### Targeting a given elastic constant C13 within crystals of space group P-4m2 that contain phosphorus

Among 12 crystals of space group P-4m2 that contain phosphorus, a crystal with an elastic constant C13 of 35.7 GPa, within 1.0 GPa, was sought. The elastic constant C13 was calculated for one candidate at a time with SevenNet-l3i5 in SevenNet. For each candidate, the volume per atom is available from earlier calculations and is given in the following table.

| candidate | volume per atom (Å³) |
|---|---|
| Al4AsP3 | 21.40 |
| Zn3Sn2PbP6 | 23.89 |
| CdSnP2 | 26.26 |
| Ga2SbP | 24.94 |
| LiIn3P2Te2 | 29.99 |
| In6SbAs2P3 | 29.13 |
| In2SbP | 31.36 |
| Al3GaSb2P2 | 24.86 |
| Nb4Ni3P8 | 13.81 |
| In4Sb3P | 33.95 |
| In2AsP | 28.04 |
| Al2SbP | 25.39 |

For crystals of space group P-4m2 that contain phosphorus, earlier results indicate that the elastic constant C13 tends to be lower when the volume per atom is larger. This was used to select the next candidate. First, Ga2SbP was calculated. The result is 42.0 GPa. To lower the result, a candidate with a larger volume per atom was selected: Al2SbP, with 25.39 Å³. It gives 47.5 GPa. The result for Al2SbP moved away from the target, contrary to the rule of thumb, so the volume per atom alone does not determine the outcome. The search was continued. To lower the result, a candidate with a larger volume per atom was selected: CdSnP2, with 26.26 Å³. It gives 42.8 GPa. This is above the target, so a crystal with a larger volume per atom was chosen next: In2AsP, whose volume per atom is 28.04 Å³. It gives 37.9 GPa. Connecting the last two results by a straight line gives a volume per atom of about 28.84 Å³ for the target. The next candidate, In6SbAs2P3 (29.13 Å³), gives 35.8 GPa. This crystal meets the criterion, and the search stops here.